The goal is a lattice parameter c of 3.4486 Å for Ag2O3 (Fdd2), within 0.0100 Å, by adjusting the share of Ag replaced by In. The runs below were done with r2SCAN+D4 in the unnamed plane-wave code. Runs can be set up at 0, 8.33, 12.5 and 25 %, but not at any setting other than these.

Starting at 0 %, the calculation gives 3.6471 Å. At an end of the range, the first value was too high. There is nothing further out to try, so the search steps inward to 12.5 %, where the value is 3.6261 Å.

The change was in the right direction, only too small. Continuing to 25 % gives 3.4438 Å. That falls within the tolerance around the target, which ends the search. Exactly 3.4486 Å would lie at about 24.67 %, judging by interpolation between the runs.